Runs with PET-MAD-S 1.6 in UPET are used to find the biaxial strain in the (001) plane at which CuInS2 (I-42d) reaches a mean nearest-neighbour distance of 2.3657 Å. A deviation of up to 0.0007 Å is accepted. Calculations are available only at 0, +1, +2 and +3 %.

Run 1 is at +3 % and gives 2.3700 Å.
A result that is too high calls for a change of setting. The change is chosen because stretching a crystal usually moves its atoms apart. +1 % is taken next. It yields 2.3609 Å.
By a straight line through the last two results, the target lies at about +2.1 %. Of the available settings, +2 % is nearest. It yields 2.3653 Å.
The result matches the target of 2.3657 Å within the tolerance. No further run is needed.

For reference, the following table gives every run in the order in which it was made.

| strain (%) | mean nearest-neighbour distance (Å) |
|---|---|
| 3 | 2.3700 |
| 1 | 2.3609 |
| 2 | 2.3653 |